At which biaxial strain in the (10-10) plane does the Fermi velocity of TiMoN2 (P-6m2) reach 2.093 ×10⁵ m/s, within 0.009 ×10⁵ m/s? Calculations with PBEsol in GPAW answer this. Keep in mind that the crystal can be computed at -3, -2, -1 and 0 % only.

At 0 %, the first calculation gives 2.071 ×10⁵ m/s. Next comes −1 %, which gives 2.117 ×10⁵ m/s. It is chosen because the first run, made at the extreme setting, gave a value that was too low, so only settings on the opposite side are left to try. Since −1 % and 0 % are neighbouring settings whose results enclose the target of 2.093 ×10⁵ m/s, and neither result falls within the tolerance, no available setting meets the target. We report 0 %, which comes closest with 2.071 ×10⁵ m/s. A straight line between the two results puts the target at about −0.5 %.